Locating the share of Al replaced by Ga at which AlN (zinc blende) attains a required lattice parameter a

The aim here is to find the share of Al replaced by Ga for which AlN (zinc blende) has a lattice parameter a of 4.520 Å, to within 0.007 Å. Calculations were carried out with SIESTA at the WC level. Runs are available at 0, 25, 50, 75 and 100 % and at no other settings.

Starting at 25 %, we obtain 4.419 Å. Since the first value is below the target and its dependence on the setting is not yet known, a second run at 50 % was made. The result is 4.451 Å. The last step went in the right direction but not far enough, so the next run was made further on, at 75 %. It gives 4.485 Å. This moves towards the target but does not reach it. Continuing in the same direction to 100 % yields 4.520 Å. With the target of 4.520 Å now matched within the tolerance, the search ends after four runs.

The following table gives every run mentioned above, in the sequence in which the runs were carried out.

```
share replaced (%)	a (Å)
25	4.419
50	4.451
75	4.485
100	4.520
```